# Which biaxial strain in the (10-10) plane brings AlAs (wurtzite) to the wanted density?

We look for the biaxial strain in the (10-10) plane at which the density of AlAs (wurtzite) reaches 3.58 g/cm³, within 0.01 g/cm³, and answer this with PBEsol calculations in Quantum ESPRESSO. We restrict the search to 0, +1.2, +2.4 and +3.6 %, since the setup allows runs at these settings only.

We start at 0 % and get 3.70 g/cm³. The current value is too high, and stretching a crystal usually lowers its density. The next run therefore uses +1.2 % and returns 3.63 g/cm³. A straight line through the last two runs reaches the target at about +2.1 %. The nearest available setting is +2.4 %, and it gives 3.58 g/cm³. The result matches 3.58 g/cm³ within the tolerance, and the search stops after three runs.